## Screening crystals that contain silver by their bulk modulus

Here we search 12 crystals that contain silver for one whose bulk modulus comes to 71 GPa within 2 GPa. Calculations with PBE in VASP are run for one candidate at a time.

Earlier calculations already give the formation energy of each candidate, as listed in the following table.

| candidate | structure | formation energy (eV/atom) |
|---|---|---|
| LiMg2Ag | Heusler | -0.2182 |
| AgHF2 | R-3m | -1.3068 |
| ZnAg2SiSe4 | I-4 | -0.3877 |
| Ag2BrCl | P4/mmm | -0.2470 |
| LiAgBrCl | P4/mmm | -1.0388 |
| MgAgSb | P4/nmm | -0.1409 |
| Ba2InAgO4 | P4/mmm | -1.8463 |
| Ag3Sn | Cu3Au type | -0.0036 |
| Co2Ag | CdI2 type | 0.2842 |
| CsK3Ag2Bi2 | Pm | -0.3315 |
| KTaAg2S4 | I-42m | -0.7206 |
| CuAg3Br4 | P-43m | -0.3982 |

For crystals that contain silver, earlier results show that the formation energy and the bulk modulus mostly rise together, so that a higher formation energy goes with a higher bulk modulus. We used this trend to pick the next candidate. Our first choice is LiMg2Ag, with a calculated bulk modulus of 45 GPa. The result is below the target. Following the rule of thumb, we turn to a higher formation energy and try Co2Ag (0.2842 eV/atom), which gives 146 GPa. From a linear estimate based on the last two results, a formation energy of about -0.0889 eV/atom should reach the target. The best match left is MgAgSb, at -0.1409 eV/atom, which gives 50 GPa. A linear estimate from the last two results points to a formation energy of roughly -0.0479 eV/atom. Among the crystals not yet calculated, Ag3Sn is nearest at -0.0036 eV/atom, and we obtain 79 GPa. At this point the search comes to an end. The rule and the results so far call for a formation energy between -0.1409 eV/atom and -0.0036 eV/atom, but every candidate still untried lies outside that range. The closest value obtained was 79 GPa, for Ag3Sn.